I am looking for a crystal among 11 crystals of space group Pmmm that contain selenium whose bulk modulus is 76 GPa, within 1 GPa. Each candidate is calculated in turn with MACE-MPA-0 in MACE.

The following table shows the mean nearest-neighbour distance of the candidates, as obtained in earlier calculations.

```
candidate    mean nearest-neighbour distance (Å)
Pb4Se3S                                   3.0709
Ca3SnSe4                                  2.9831
Ca3GeSe4                                  2.9299
Sn2Pb2Te3Se                               3.1690
Mg2Pb2Te3Se                               3.0625
Sc2ZrAs2Se2                               2.6903
Sn4Se3S                                   2.9831
Cd4TeSe2S                                 2.8161
Sc2ZrAs2SeS                               2.6501
Cd4Se3S                                   2.8131
Ge2Pb2Te3Se                               3.0812
```

For crystals of space group Pmmm that contain selenium, those whose mean nearest-neighbour distance is larger have mostly had a bulk modulus that is lower, according to earlier results. That guides which candidate comes next. The calculation for Ca3SnSe4, the first candidate, gives 46 GPa. That is too low, so the next candidate should have a smaller mean nearest-neighbour distance: Sc2ZrAs2SeS, with 2.6501 Å. It gives 78 GPa. The last two results, on a straight line, call for a mean nearest-neighbour distance near 2.6709 Å. Sc2ZrAs2Se2 comes closest with 2.6903 Å and gives 76 GPa. That matches the target of 76 GPa, and the search stops after three runs.